### Which of the crystals of space group Fm-3m has the wanted density

Which of 11 crystals of space group Fm-3m has a density of 4.41 g/cm³, within 0.10 g/cm³? The density is calculated for one candidate at a time with MACE-MPA-0 in MACE 0.3.16. The mean atomic mass is available for all candidates before the search. The list follows.

| candidate | mean atomic mass (u) |
|---|---|
| Tl2TeI6 | 144.2 |
| Ba2MnMoO6 | 52.2 |
| Sc6TiAlN8 | 28.5 |
| NbSnPb2O6 | 72.2 |
| Sr2SnPbO6 | 59.7 |
| NaNdZr2O6 | 44.6 |
| Sr2NbAlO6 | 39.1 |
| Ba2LaIrO6 | 70.2 |
| La2ZrCoO6 | 52.4 |
| Ti3Al | 42.6 |
| Ba3Sb | 133.4 |

Within crystals of space group Fm-3m, the density is mostly higher where the mean atomic mass is higher. Earlier results show this trend. It guides which candidate comes next.

1. The search starts with Ba2MnMoO6. The result is 5.99 g/cm³.
2. This is too high. A crystal with a lower mean atomic mass is next: Sc6TiAlN8, with 28.5 u. It gives 4.37 g/cm³.

This crystal is the match. The search took two runs.